At which biaxial strain in the (0001) plane does the in-plane stress of WMo3Se5S3 (P3m1) come to 6.5 GPa, within 0.7 GPa? This is answered with calculations in UPET 0.3.1, using PET-MAD-S 1.6+D3(BJ). The only settings that can be computed are -3, -1.5, +1.5 and +3 %.

We begin with a run at -1.5 %. This gives -3.7 GPa. The current value is too low. From physics, more stretching needs more tensile stress. The search therefore moves to +3 %. This run gives 6.1 GPa. The result falls inside the tolerance. The search is complete.